At which biaxial strain in the (001) plane does the volume per atom of TiPb9O11 (P4) come to 18.44 Å³, within 0.01 Å³? PBE+D3(BJ) calculations in VASP were used to find out. The available runs covered -2.25, -1.5, -0.75 and 0 %, and nothing in between or beyond.

The search started at -1.5 %, which gave 18.62 Å³. Too high. A further run at -0.75 % was made to establish the direction and returned 18.53 Å³. A straight line through the last two runs reached the target at about 0.00 %. The nearest available setting was 0 %, which gave 18.44 Å³. This satisfied the target value, 18.44 Å³, within the tolerance. The search was stopped after three runs.